# Matching a required band gap within a set of crystals of space group P312 that contain oxygen

Using PBE in VASP 6.6.1, the band gap is calculated for one candidate after another, in order to find which of 9 crystals of space group P312 that contain oxygen reaches 4.169 eV within 0.080 eV.

Earlier calculations provide the volume per atom for every candidate, as shown below.

| candidate | volume per atom (Å³) |
|---|---|
| NbGeAsO6 | 12.618 |
| LiNiIO6 | 11.463 |
| LiPtClO6 | 11.006 |
| PbSbAsO6 | 14.249 |
| LaHfTaO6 | 14.539 |
| SrGeTeO6 | 14.017 |
| LuTiSeO6 | 11.887 |
| LiNiClO6 | 9.968 |
| CdMoSnO6 | 13.314 |

The choice is guided by earlier results for crystals of space group P312 that contain oxygen: where the volume per atom is larger, the band gap is mostly larger as well. The search begins with CdMoSnO6. Its band gap is calculated to be 1.858 eV. The value is too low. Taking LaHfTaO6 next, whose volume per atom is 14.539 Å³ and thus larger, gives 4.202 eV. This crystal therefore satisfies the condition, and the search ends after two runs.